# Matching a target effective electron mass within a set of crystals that contain indium

Which of 10 crystals that contain indium has an effective electron mass of 0.366 mₑ, to within 0.010 mₑ? To answer this, candidates are calculated one after another with GAM in VASP 6.6.1. Earlier calculations provide the minimum direct gap for every candidate, as given in the following table.

```
candidate             minimum direct gap (eV)
Sc2Ga3InN6 (P-3m1)                      1.598
AlIn4P5 (I-4m2)                         1.372
Na2InH4O4F (P4/nmm)                     3.126
Y3Sc2InN6 (P-3m1)                       1.088
Na2InH4IO4 (P4/nmm)                     2.868
Sc2Al3InN6 (P-3m1)                      1.880
GaIn6P7 (R3)                            1.080
InGaZnO4 (R3m)                          1.400
Na2InH4ClO4 (P4/nmm)                    3.380
Na2InH4BrO4 (P4/nmm)                    3.098
```

Among crystals that contain indium, a larger minimum direct gap has in earlier results mostly gone with a larger effective electron mass, and the selection is guided accordingly.

The first candidate is Na2InH4BrO4, with a calculated effective electron mass of 0.428 mₑ.

This is too high, so a crystal with a smaller minimum direct gap is taken next. The choice is Sc2Al3InN6, with a minimum direct gap of 1.880 eV, and it gives 0.463 mₑ.

The value obtained for Sc2Al3InN6 runs counter to the rule of thumb and lies further from the target. Other influences besides the minimum direct gap are thus at work, and the search goes on. As the result exceeds the target, the next candidate should have a smaller minimum direct gap. AlIn4P5, at 1.372 eV, is chosen and yields 0.117 mₑ.

Drawing a straight line through the two most recent results, one expects the target at a minimum direct gap of roughly 1.738 eV. Among those left, Sc2Ga3InN6 (1.598 eV) is nearest, and its result is 0.360 mₑ.

The search among the crystals is therefore complete, with this crystal meeting the target of 0.366 mₑ.